Search over biaxial strain in the (001) plane for the volume per atom of AlP (zinc blende)

The question is which biaxial strain in the (001) plane brings the volume per atom of AlP (zinc blende) to 20.43 Å³, within 0.03 Å³. It is answered with PBE+D3(BJ) in CP2K 2026.2. Values are available at -1.6, -0.8, 0, +0.8 and +1.6 %. Other settings have no entries.

The first run, at 0 %, gives 20.27 Å³. So far the result is too low. We know that stretching a crystal usually gives it more volume. This points to +1.6 %, which gives 20.58 Å³.

By a straight line through the last two points, the target lies at about +0.83 %. Nearest setting: +0.8 %. Result: 20.43 Å³. That is within the tolerance. In total the search took three runs.